Here the question is which of 11 crystals of space group I-4m2 reaches a band gap of 1.853 eV within 0.100 eV, answered by calculating one candidate at a time with r2SCAN in GPAW. All crystal structures were relaxed beforehand with PBEsol. The mean atomic mass is already known for every candidate and is listed below.

| candidate | mean atomic mass (u) |
|---|---|
| YTaSiGeO8 | 41.5 |
| AlB2PN2 | 17.9 |
| Al2GaSb2As | 73.7 |
| Cd3Te2Se | 111.9 |
| HfTiNiSi2 | 68.2 |
| AlGa2As3 | 65.2 |
| AlGa2N3 | 34.7 |
| AlGa2Sb3 | 88.6 |
| AlGa2P3 | 43.2 |
| Sc2GeTe2Se2 | 82.2 |
| Zn2CdSeS2 | 64.4 |

Since, for crystals of space group I-4m2, a higher mean atomic mass has mostly been found together with a smaller band gap, this trend served as a guide for the choice.

The search opens with Sc2GeTe2Se2, whose band gap comes out at 0.264 eV. Since the value is below the target, the next choice is AlGa2P3, whose mean atomic mass is lower at 43.2 u. The result is 1.919 eV. The search thus ends with this crystal, which meets the target within the tolerance.